### Crystals that contain lithium: picking a crystal by its formation energy

Find one of 14 crystals that contain lithium whose formation energy is -2.0617 eV/atom, within 0.1000 eV/atom. You compute the candidates one after another using SevenNet-0 in SevenNet 0.13.0. For each candidate we already know the mean nearest-neighbour distance from previous calculations, as the table shows.

```
candidate          structure  mean nearest-neighbour distance (Å)
Li2Ga2SeS3                C2                               2.3579
NaLiO           half-Heusler                               2.2453
Li4Te6CO               P-62m                               2.4668
Li2Mg2PN                 R3m                               2.2698
Li2PdH2               I4/mmm                               1.7915
Li6Hf2O7                C2/c                               2.0195
Li7ZrO6                   R3                               1.9593
Na3Li2ReO6                C2                               2.0384
LiAlSn2O6             P4/mmm                               2.1587
Li2SnTe3                  Cc                               2.7385
Li6Ga5Cd                P3m1                               2.6777
LiMn2Te4              spinel                               2.7311
Na2Li2Ta3NbO12            R3                               1.9942
NaLi3Ta4O12              R32                               2.0183
```

Earlier results for crystals that contain lithium show that a larger mean nearest-neighbour distance mostly goes with a higher formation energy. We use this to choose the next candidate. For Li6Ga5Cd, the first candidate, you obtain -0.3110 eV/atom. The value is too high. Next is Na3Li2ReO6, whose mean nearest-neighbour distance of 2.0384 Å is smaller, and the result is -1.8248 eV/atom. A straight line through the last two results puts the target at a mean nearest-neighbour distance of about 1.9384 Å. Of the candidates left, Li7ZrO6 comes nearest with 1.9593 Å, and it gives -2.0953 eV/atom. The value is close enough to -2.0617 eV/atom, so this crystal is the answer.